Which share of Sb replaced by As gives GaSb (zinc blende) a volume per atom of 25.37 Å³, within 0.30 Å³? To find out, we ran PBE calculations in GPAW at several settings. We were able to run the calculations at 0, 25, 50, 75 and 100 %, and at no other settings.

The initial setting is 100 %, and it gives 24.00 Å³.
Since the value from the first run is too low and that run already used the end of the range, every remaining candidate lies on one side. The next candidate, 50 %, gives 26.92 Å³.
Drawing a straight line through the two most recent points gives roughly 77 % for the target. The closest setting we can use is 75 %, and it yields 25.46 Å³.
Since this matches the target of 25.37 Å³ within the tolerance, no further runs are needed.